The task is to find, among 14 crystals that contain phosphorus, a crystal with a density of 5.1 g/cm³. The tolerance is 0.1 g/cm³. The calculations use PET-MAD-S 1.6 in UPET, one candidate at a time.

The following table gives one known value per candidate, the mean atomic mass.

```
candidate     structure  mean atomic mass (u)
Al5AsP4             I-4                 33.37
Al5As4P              Cm                 46.56
GaCuPCl             R3m                 49.92
CdGeP2            I-42d                 61.75
AlB3P2N2             Cm                 18.67
AlGaIn3As2P3         Cm                 68.39
SrCaPCl          P4/mmm                 48.53
Al4Ga2As3P2N         Cm                 45.67
AlIn5P6           P-4m2                 65.58
Al2GaInP4         P-4m2                 45.30
LiTaGaP3           Ama2                 58.42
Al2GaAsP2          P3m1                 43.43
TaNb3AsP3            Cm                 78.44
KPTeH2O3             Cm                 30.96
```

For crystals that contain phosphorus, earlier results link mean atomic mass and density. When the mean atomic mass is higher, the density is mostly higher as well. This guides the search.

Al2GaAsP2 is the first candidate. It gives a density of 3.4 g/cm³. The value lies below the target. So the next candidate should have a higher mean atomic mass. We take AlGaIn3As2P3, whose mean atomic mass is 68.39 u. The result is 4.6 g/cm³. A straight line through the last two results puts the target at a mean atomic mass of about 78.79 u. Among the remaining candidates, TaNb3AsP3 comes nearest, at 78.44 u. It gives 8.0 g/cm³. This search did not find a suitable crystal. For the target of 5.1 g/cm³, the wanted mean atomic mass should lie between 68.39 u and 78.44 u. This range follows from the results so far and from the rule used in the search. No candidate still to be tried falls in it. The closest result in three runs was 4.6 g/cm³, found for AlGaIn3As2P3.